# Finding the pressure that gives Mg2ScPO2 (I4/mmm) a desired lattice parameter a

This section seeks the pressure at which Mg2ScPO2 (I4/mmm) attains a lattice parameter a of 3.8912 Å, to within 0.0060 Å, using SevenNet-0 as implemented in SevenNet 0.13.0. Calculations are available only at 0, 4, 8 and 16 GPa, so the answer can be given only in terms of these settings.

The first run, at 0 GPa, gives 3.9332 Å.
It is established that pressure usually shortens the lattice parameters. As the value found up to this point is too high, the search continued at 4 GPa, where the calculation gave 3.8914 Å.
This lies within the tolerance of the target, and the search therefore ends here.